## A screen of films with (100) faces by minimum direct gap

In this part we want to find which of 8 films with (100) faces has a minimum direct gap of 2.71 eV, within 0.08 eV. The minimum direct gap is calculated for one candidate at a time with PBEsol in the unnamed code. From earlier calculations we already know the mean nearest-neighbour distance for every candidate. These values are shown here:

```
candidate         crystal structure    film  mean nearest-neighbour distance (Å)
HfO2(100)                    Pca2_1   7.8 Å                                 1.99
InAg2BS4(100)                   I-4   5.5 Å                                 2.12
Zn4BeTe2Se3(100)               Imm2   4.0 Å                                 2.36
LiInO2(100)                I4_1/amd   8.7 Å                                 2.13
Mg2CdSeS2(100)               Cmc2_1  12.3 Å                                 2.44
BaAgSeF(100)                 P4/nmm   6.5 Å                                 2.55
Li2ScInO4(100)                I-4m2   4.2 Å                                 2.09
AgSbS(100)                     Pnma  12.3 Å                                 2.44
```

For films with (100) faces, a larger mean nearest-neighbour distance usually goes along with a smaller minimum direct gap, based on earlier results. This helped us choose the next candidate.

For InAg2BS4(100), our first candidate, we get a minimum direct gap of 0.80 eV.

Since this is too low, the next candidate should have a smaller mean nearest-neighbour distance. We chose HfO2(100) (1.99 Å) and got 4.04 eV.

A linear estimate based on the last two results gives a mean nearest-neighbour distance of about 2.04 Å. Of the remaining crystals, Li2ScInO4(100) is closest at 2.09 Å, and its result is 2.74 eV.

This matches 2.71 eV within the tolerance, so the search is over.